Finding the pressure that gives ScAlP2 (P3m1) a chosen maximum zone-centre phonon frequency without LO shift

At what pressure does the maximum zone-centre phonon frequency without LO shift of ScAlP2 (P3m1) come to 407 cm⁻¹, within 1 cm⁻¹? Calculations with PBE in Quantum ESPRESSO answer this. The available settings are limited to 0, 1, 2 and 4 GPa.

At 0 GPa, the first calculation yields 380 cm⁻¹.

The value from the first run, made at one end of the range of settings, is too low. The remaining candidates all lie on one side of it. Taking 2 GPa next, we get 394 cm⁻¹.

From a straight line through the previous two runs, the estimate is about 3.9 GPa. The next run is at 4 GPa, as near to it as we can get, giving 407 cm⁻¹.

This is close enough to the target, and no further runs are needed.